**Screening crystals that contain antimony by shear modulus**

Search across 11 crystals that contain antimony. Target shear modulus: 32 GPa ± 2 GPa. Each candidate is run with PET-OMat-S in UPET.

For each candidate, mean nearest-neighbour distance is already known from earlier calculations:

<table>
<tr><th>candidate</th><th>structure</th><th>mean nearest-neighbour distance (Å)</th></tr>
<tr><td>FeNi2SbO6</td><td>R3</td><td>2.0046</td></tr>
<tr><td>Ga3In3SbAs2P3</td><td>Pm</td><td>2.5055</td></tr>
<tr><td>GaIn3Sb2AsP</td><td>Pm</td><td>2.6000</td></tr>
<tr><td>SrCaMg4Sb4</td><td>P2/m</td><td>2.9666</td></tr>
<tr><td>Ga2In2Sb3As</td><td>Pmm2</td><td>2.6904</td></tr>
<tr><td>InB4Sb5</td><td>Cm</td><td>2.3486</td></tr>
<tr><td>ScSb</td><td>P6_3/mmc</td><td>2.8987</td></tr>
<tr><td>Ga3In4Sb6As</td><td>R3m</td><td>2.7219</td></tr>
<tr><td>Li2BiSbS6</td><td>R-3</td><td>2.5211</td></tr>
<tr><td>Mg6Sb3As</td><td>R-3m</td><td>2.7489</td></tr>
<tr><td>AlSb</td><td>zinc blende</td><td>2.6977</td></tr>
</table>

Among crystals that contain antimony, earlier results link a larger mean nearest-neighbour distance to a lower shear modulus in most cases. The search uses this to pick the next candidate.

GaIn3Sb2AsP is run first and gives 26 GPa. Result too low. Next candidate Li2BiSbS6, mean nearest-neighbour distance 2.5211 Å, smaller than before. Result 9 GPa. Li2BiSbS6 goes the wrong way. Mean nearest-neighbour distance alone does not decide the outcome. Result too low. Next candidate FeNi2SbO6, mean nearest-neighbour distance 2.0046 Å, smaller than before. Result 78 GPa. A straight line through the last two results puts the target at a mean nearest-neighbour distance of about 2.3489 Å. Closest remaining: InB4Sb5 (2.3486 Å), giving 50 GPa. Straight-line estimate for mean nearest-neighbour distance: 2.5697 Å. Of the remaining crystals, Ga3In3SbAs2P3 (2.5055 Å) comes closest. Result 32 GPa. That matches the target of 32 GPa, so this crystal is the answer. Search closed after five runs.